The task is to find, among 11 crystals that contain tungsten, a crystal whose formation energy lies within 0.0900 eV/atom of -0.4540 eV/atom. Candidates are calculated one after the other with PBEsol in CP2K.

The table below collects the mean nearest-neighbour distance of the candidates, as found in earlier calculations.

| candidate | mean nearest-neighbour distance (Å) |
|---|---|
| NiWSi2 (P4/mmm) | 2.5477 |
| ZrWTe8 (P422) | 2.8721 |
| WAsO4 (I4_1/a) | 1.9099 |
| WN (NiAs type) | 2.1711 |
| WGeO4 (I-4m2) | 1.9513 |
| ScHfW2Mo2 (Imm2) | 2.8081 |
| W2As3 (C2/m) | 2.5337 |
| WO3 (P-42_1m) | 1.7926 |
| ZrW3Si8 (Amm2) | 2.5518 |
| ScCuW2O8 (C2/c) | 1.8859 |
| NbW2MoSi8 (Cmmm) | 2.6181 |

In earlier results for crystals that contain tungsten, a higher formation energy is mostly found together with a larger mean nearest-neighbour distance. This helps in picking the next candidate. The first result is that of ScHfW2Mo2: -0.0597 eV/atom. With the value too high, a candidate with a smaller mean nearest-neighbour distance follows. NbW2MoSi8, whose mean nearest-neighbour distance is 2.6181 Å, gives -0.5162 eV/atom. This crystal is the one that was looked for, and the search ends after two runs.